# A screen of crystals that contain oxygen for a chosen effective electron mass

We sought, among 13 crystals that contain oxygen, one with an effective electron mass of 0.513 mₑ, within 0.009 mₑ. The effective electron mass was calculated for one candidate at a time, using HLE17 in VASP 6.6.1. For the geometries, we relied on an earlier relaxation with r2SCAN. For each candidate, the table below lists the minimum direct gap from earlier calculations.

| candidate | structure | minimum direct gap (eV) |
|---|---|---|
| NaBO2 | I-42d | 8.0 |
| Ba2TiPbO6 | Fm-3m | 1.5 |
| AgBO2 | I-42d | 3.1 |
| Zn2AgBO4 | I-42m | 2.6 |
| Al4AgAu3O8 | Imm2 | 1.3 |
| AgAu3Bi4O8 | Imm2 | 2.5 |
| Ca6GeO8 | Fm-3m | 3.9 |
| Ba6GeO8 | Fm-3m | 2.2 |
| Sr6GeO8 | Fm-3m | 3.1 |
| ScAlSb2O6 | R3m | 4.1 |
| MgSb2O6 | P-42_1m | 0.3 |
| In4AgAu3O8 | Imm2 | 0.6 |
| GeO2 | P3_121 | 4.3 |

For crystals that contain oxygen, earlier results indicate that the effective electron mass is mostly larger where the minimum direct gap is larger. This served as a guide in the search. The first candidate, MgSb2O6, gives an effective electron mass of 0.243 mₑ. Being too low, the value calls for a larger minimum direct gap. For GeO2, with 4.3 eV, the result is 0.518 mₑ. This crystal is therefore the one sought, and the search ended after two runs.